# A target ionisation energy among films that contain aluminium

Here the target is an ionisation energy of 5.24 eV, within 0.10 eV. There are 13 films that contain aluminium to choose from. We work through them one at a time with PBE in CP2K. The structures were relaxed beforehand with PBEsol. Earlier calculations give the band gap of each candidate. They are listed below.

| candidate | crystal structure | film | band gap (eV) |
|---|---|---|---|
| AlGaInN3(010) | Cm | 8.1 Å | 1.122 |
| Al2SbP(11-20) | P3m1 | 6.1 Å | 0.490 |
| Al4GaAs5(100) | I-4 | 13.5 Å | 0.584 |
| AlGa3O6(0001) | – | 9 Å, Al at the surface | 3.108 |
| MgAlInO4(11-20) | R3m | 4.9 Å | 1.775 |
| AlGa2Bi3(100) | I-4m2 | 9.0 Å | 0.171 |
| AlInO3(10-10) | P6_3/mmc | 5.6 Å | 1.574 |
| ScAlO3(001) | Pnma | 7.4 Å | 3.733 |
| Al2GaAs2P(100) | Imm2 | 4.0 Å | 1.862 |
| Sc3AlInN5(110) | I4mm | 4.5 Å | 0.734 |
| Al2O3(11-20) | R-3 | 7.2 Å | 3.588 |
| AlGaIn3As5(010) | Cm | 4.2 Å | 1.641 |
| Al5As3P2(010) | Cm | 5.9 Å | 0.295 |

Among films that contain aluminium, a larger band gap mostly goes with a higher ionisation energy. We use this to choose the next candidate.

We begin with MgAlInO4(11-20). It gives 5.72 eV.

This is above the target. Next comes AlInO3(10-10), whose band gap is smaller: 1.574 eV. It gives 6.13 eV.

So AlInO3(10-10) moved us away from the target. The rule of thumb fails here, and the band gap is not the whole story. The search goes on. A smaller band gap should bring the value down. So we try Al2SbP(11-20), at 0.490 eV. The result is 5.17 eV.

That matches 5.24 eV. The search ends after three runs.